Objective: identify which of 10 films that contain tin has an ionisation energy of 4.775 eV, within 0.100 eV. The ionisation energy is calculated for one candidate at a time with PW91 in VASP. Atomic positions and cell parameters were taken from a preceding PBEsol relaxation.

Earlier calculations give the following values of band gap for the candidates.

\begin{tabular}{lrrr}
\hline
candidate & crystal structure & film & band gap (eV) \\
\hline
SiSnSeO3(010) & – & 9 Å, Se at the surface & 0.709 \\
SnPbTeS(11-20) & R3m & 8.6 Å & 0.847 \\
SiGeSn2(11-20) & R3m & 6.4 Å, H-capped & 1.084 \\
Ca2SnO4(010) & Pbam & 14.5 Å & 2.789 \\
SnO2(100) & rutile & 9.5 Å & 1.697 \\
Ge2SnTe2Se(010) & Cm & 10.4 Å & 0.420 \\
GeSnO4(010) & P2\_1/c & 7.0 Å & 1.867 \\
SnSiO4(100) & P-42\_1m & 8.9 Å & 1.992 \\
Sn2TeS(11-20) & R-3m & 8.5 Å & 0.664 \\
SnPb4TeSe4(11-20) & R3m & 4.3 Å & 1.281 \\
\hline
\end{tabular}

Earlier results for films that contain tin show that those with a larger band gap mostly have a higher ionisation energy. This guides the choice of candidates. The first candidate is Ge2SnTe2Se(010). Its ionisation energy is 4.582 eV. To raise the result, Sn2TeS(11-20) is chosen, whose band gap is larger (0.664 eV). Its value is 4.521 eV. Sn2TeS(11-20) moves the result in the wrong direction. The rule based on band gap does not hold in this case, and the search is continued. To raise the result, SnPbTeS(11-20) is chosen, whose band gap is larger (0.847 eV). Its value is 4.526 eV. Since the value falls short of the target, the search moves to a larger band gap. SiGeSn2(11-20), at 1.084 eV, gives 4.786 eV. This crystal is the one sought, and the search ends.